For Au (fcc), the share of Au replaced by Ag is varied until the calculated volume per atom equals 16.841 Å³ within 0.020 Å³. All runs use PET-OMAD-S in UPET 0.3.1. Calculations are available only at the settings 0, 25, 50, 75 and 100 %.

At 75 %, the first calculation yields 16.648 Å³.

This is too low. A single run does not show which way the setting should move, so a second run is made at 50 %. It gives 16.753 Å³.

A linear estimate from the last two results places the target near 29 %. The closest setting that can be used is 25 %, and it yields 16.846 Å³.

The result falls within the tolerance, which ends the search after three runs.